Choice of strain along [001] under uniaxial stress for a required mean nearest-neighbour distance in Ta2WCN2 (Pm)

Task: find the strain along [001] under uniaxial stress at which the mean nearest-neighbour distance of Ta2WCN2 (Pm) reaches 2.087 Å, within 0.001 Å. Calculations use r2SCAN in VASP 6.6.1. Runs are possible at 0, +1.2, +2.4 and +3.6 % only.

We begin at +1.2 % and get 2.083 Å. Current result: too low. From physics, stretching a crystal usually moves its atoms apart. So the search moves to +2.4 %. Result: 2.087 Å. This is within the tolerance. The search ends after two runs.